# A screen of films with (001) faces for a chosen electron affinity

The task is to find, among 8 films with (001) faces, a crystal whose electron affinity is 4.78 eV, within 0.09 eV. Each candidate is calculated in turn with PBE as implemented in CP2K. Prior to these calculations, the structures were relaxed with r2SCAN. The band gap of each candidate is known from earlier calculations and is listed in the following table.

| candidate | crystal structure | film | band gap (eV) |
|---|---|---|---|
| MgC2(001) | I4/mmm | 16.9 Å | 2.063 |
| HfO2(001) | Pnma | 6.5 Å | 4.005 |
| RbCl(001) | rock salt | 16.7 Å | 4.805 |
| Mg4Zn3O7(001) | C2/m | 13.4 Å | 1.783 |
| NaBF4(001) | Cmcm | 3.4 Å | 7.528 |
| CsI3(001) | Pnma | 10.5 Å | 1.867 |
| Sc2AlN3(001) | C2/m | 11.8 Å | 0.814 |
| Li2TiF6(001) | P4_2/mnm | 18.1 Å | 4.570 |

For films with (001) faces, earlier results indicate that the electron affinity is mostly smaller when the band gap is larger. The search makes use of this. The search begins with Li2TiF6(001). Its electron affinity is 3.72 eV. The value falls short of the target, so we turn to a smaller band gap and calculate MgC2(001) (2.063 eV), which yields 4.79 eV. This crystal matches the target of 4.78 eV within the tolerance and is the one that was looked for.